For FeNi (P4/mmm), the question is at which strain along [100] under uniaxial stress the density of states near the Fermi level reaches 0.649 states/eV per atom, within 0.004 states/eV per atom. Calculations with r2SCAN in VASP 6.6.1 answer it one run at a time. The calculations can only be carried out at a fixed set of settings, namely -3, -1.5, 0, +1.5 and +3 %.

The first run, at 0 %, gives 0.625 states/eV per atom. The value is below the target, but from one run we cannot yet tell which way the setting should change. A second run at +1.5 % gives 0.647 states/eV per atom. This result is within the tolerance, which brings the search to an end.